# Screening crystals of space group C2/c for a target density

The search covers 14 crystals of space group C2/c, looking for one with a density of 4.95 g/cm³, within 0.07 g/cm³. Each candidate is calculated separately with rigid-ion Morse in LAMMPS 22 Jul 2025.

What is known in advance is the mean atomic mass of each candidate, given in the following table.

```
candidate  mean atomic mass (u)
TiSi2O6                      22
Li2ZrO3                      26
CaSn2O5                      45
CaSi2O5                      22
Mg2ZnO3                      27
CaGe2O5                      33
Al2SiO5                      20
ZnGeO3                       37
SiGeO4                       27
SrCoGe2O6                    39
TiGe2O6                      32
MgGeO3                       29
SnSiO4                       35
LiAlSi2O6                    19
```

The search is guided by earlier results for crystals of space group C2/c, in which a higher mean atomic mass usually came with a higher density. The first candidate is LiAlSi2O6, with a density of 3.17 g/cm³. The value is below the target, so the next choice is ZnGeO3, with a higher mean atomic mass of 37 u, and it gives 4.64 g/cm³. The last two results, taken along a straight line, suggest a mean atomic mass of about 41 u. Among the remaining candidates, SrCoGe2O6 with 39 u lies closest. Its result is 4.92 g/cm³. This is the crystal the search was looking for, found after three runs.